This part searches for a value of the biaxial strain in the (001) plane that brings the volume per atom of Al6CoRhRu4 (P4mm) to 13.106 Å³. Results within 0.020 Å³ count as a match. The method is PBEsol, and the program is VASP 6.6.1. We were limited to runs at 0, +0.75, +1.5 and +2.25 %.

The first run, at 0 %, gives 12.871 Å³. So far the result is too low. Since stretching a crystal usually gives it more volume, the next setting should be +0.75 %. The run with +0.75 % gives 12.990 Å³. The last two runs define a straight line. This line reaches the target at roughly +1.48 %. The run at the nearest setting, +1.5 %, gives 13.113 Å³. This is within the tolerance. The search is complete.